The question here is at which thickness of a film with (110) faces the density of states near the Fermi level of Fe (bcc) reaches 1.06 states/eV per atom, within 0.01 states/eV per atom. We answer it with PBE calculations in VASP 6.6.1. Only a fixed set of settings is available for runs, namely 4, 10, 16 and 22 Å.

Starting at 4 Å, we get 1.19 states/eV per atom.

The first run already used the setting at one end of the range, and the result came out too high. That leaves only the settings on one side, so the next run uses 16 Å, which gives 1.06 states/eV per atom. This falls inside the tolerance, so the search is finished.